Search among 14 point defects in crystals that contain tungsten for one with a change in volume per atom of -2.0 %, with a tolerance of 0.2 %. The change in volume per atom of each candidate is calculated in turn, with rev-vdW-DF2 in VASP 6.6.1.

The table below collects the distance to the site's neighbours of each candidate, known from previous calculations.

| candidate | crystal structure | defect | mean distance to neighbours (Å) |
|---|---|---|---|
| TaWTe2Se2 | P3m1 | 25% N, +2% biaxial strain in the (0001) plane | 2.14 |
| TaWS4 | P-6m2 | La-doped, cell of 24 atoms | 2.69 |
| NbWTeS3 | P3m1 | Bi-doped, +0.8% biaxial strain in the (0001) plane, cell of 24 atoms | 2.96 |
| W2Mo2SeS7 | P3m1 | 14.3% P | 2.44 |
| NbW2MoSe8 | P-6m2 | 12.5% Bi | 2.78 |
| W2TeSe3 | P3m1 | 16.7% Cl | 2.61 |
| NbW3Se6S2 | P3m1 | Br-doped, cell of 36 atoms | 2.64 |
| W4TeSe4S3 | P3m1 | Bi-doped, cell of 36 atoms | 2.90 |
| Nb2WMoSe8 | Pmm2 | Br-doped, cell of 24 atoms | 2.68 |
| WMoTe4 | Pmn2_1 | 12.5% As | 2.66 |
| WMoTe3Se | P-3m1 | Bi-doped, cell of 36 atoms | 2.88 |
| WMoSeS3 | P3m1 | Nb-doped, cell of 24 atoms | 2.45 |
| TaWSe4 | P-3m1 | As-doped, cell of 36 atoms | 2.58 |
| WMoTe2S2 | P3m1 | Ta-doped, cell of 24 atoms | 2.61 |

For point defects in crystals that contain tungsten, past results show a larger distance to the site's neighbours usually together with a larger change in volume per atom. Candidates are picked accordingly.

A first calculation on Nb-doped WMoSeS3 returns 0.2 %. The result lies above the target, so the search moves to a smaller distance to the site's neighbours. TaWTe2Se2 with 25% N, at 2.14 Å, gives -6.1 %. The result lies below the target, so the search moves to a larger distance to the site's neighbours. W2Mo2SeS7 with 14.3% P, at 2.44 Å, gives -0.8 %. No crystal found for the target of -2.0 %. According to the guiding rule and the results collected, a suitable crystal would have its distance to the site's neighbours somewhere from 2.14 Å to 2.44 Å. None of the remaining untried candidates has a distance to the site's neighbours in that window. Closest was W2Mo2SeS7 with 14.3% P, at -0.8 %.